Search over share of Te replaced by Se for a chosen volume per atom of Te (P3_221)

For Te (P3_221), the share of Te replaced by Se that gives a volume per atom of 26.4 Å³, within 0.3 Å³, is sought with PBE+D3(BJ) calculations in VASP. The search is limited to runs at 0, 33.3, 66.7, 83.3 and 100 %.

The first run, at 83.3 %, gives 25.6 Å³. One run cannot tell which way raises the value. A run at 100 % gives 24.4 Å³. On a straight line through the last two points, the target lies at about 72 %. A run at the nearest setting, 66.7 %, gives 26.4 Å³. That is close enough to 26.4 Å³, within tolerance, so no further run is made.